At which biaxial strain in the (111) plane does the mean nearest-neighbour distance of NaBr (rock salt) reach 3.010 Å, within 0.002 Å? Calculations with PBE in VASP 6.6.1 are used to answer this question. Calculations are available only at the following settings: -1.5, -0.75, 0, +0.75 and +1.5 %.

The search begins at -0.75 %, where the result is 3.002 Å. It is well established that stretching a crystal usually moves its atoms apart. As the current result was too low, the setting +0.75 % was the sensible next choice, and it returned 3.020 Å. A straight line through the last two runs reaches the target at about -0.08 %. The nearest available setting is 0 %, which gives 3.011 Å. With this result inside the tolerance, the search is complete after three runs.